The minimum direct gap of Ga3TeSeS (single layer) depends on the biaxial strain in its plane. Runs with r2SCAN in GPAW 26.7.0 are used to find where it comes to 1.708 eV, within 0.030 eV. Runs can only be done at 0, +0.75, +1.5 and +3 %. Nothing in between is available.

At 0 %, the first calculation yields 2.243 eV. With the first run at an extreme setting giving too high a value, there was only one way to go, and +1.5 % was run next, giving 2.008 eV. A straight line through the two latest runs crosses the target at about +3.41 %. The run at +3 %, nearest to this, gives 1.719 eV. The target of 1.708 eV is met within the tolerance, and the search finishes after three runs.